**Search over biaxial strain in the (0001) plane for a target in-plane stress in AlGa2As2P (P3m1)**

We run VASP with PBE at several values of the biaxial strain in the (0001) plane until the in-plane stress of AlGa2As2P (P3m1) lies within 0.2 GPa of -1.5 GPa. We restrict the calculations to the settings -1, -0.5, +0.5 and +1 %, since the setup admits no others.

The first run, at +0.5 %, gives 0.8 GPa.

The current value is too high. Since more stretching needs more tensile stress, the search moves to -0.5 %, which gives -0.8 GPa.

The last two runs define a line that meets the target at roughly -0.94 %. We take the nearest setting, -1 %, and get -1.6 GPa.

With this result inside the tolerance around the target of -1.5 GPa, the search concludes after three runs.